The task: find the strain along [110] under uniaxial stress that gives NbP (I4_1md) a mean nearest-neighbour distance of 2.489 Å, within 0.002 Å. We use PBEsol in VASP. The available runs use -3, -2, -1 and 0 %, and nothing lies in between.

The first run, at 0 %, gives 2.517 Å. The current result is too high. Since stretching a crystal usually moves its atoms apart, the next run moves to -1 %, which gives 2.507 Å. A linear estimate gives about -2.8 %. Since -3 % is the nearest available setting, we run it and get 2.473 Å. From a straight line through the last two points, the target lies at about -2.1 %. The nearest setting, -2 %, gives 2.489 Å. This lies within the tolerance, so the search stops after four runs.

The table lists each of these runs in turn, from first to last.

| strain (%) | mean nearest-neighbour distance (Å) |
|---|---|
| 0 | 2.517 |
| -1 | 2.507 |
| -3 | 2.473 |
| -2 | 2.489 |